The task was to find the pressure at which the lattice parameter b of Zr3TiSe2O6 (Pm) reached 3.54 Å, within 0.01 Å. This was determined with r2SCAN calculations in VASP. No runs could be made outside the settings 0, 3, 6 and 12 GPa.

The starting point was 3 GPa. The result was 3.51 Å.

It was known that pressure usually shortens the lattice parameters. As the current value was too low, the search moved to 0 GPa, which gave 3.54 Å.

That value lay within the tolerance, and the search was closed.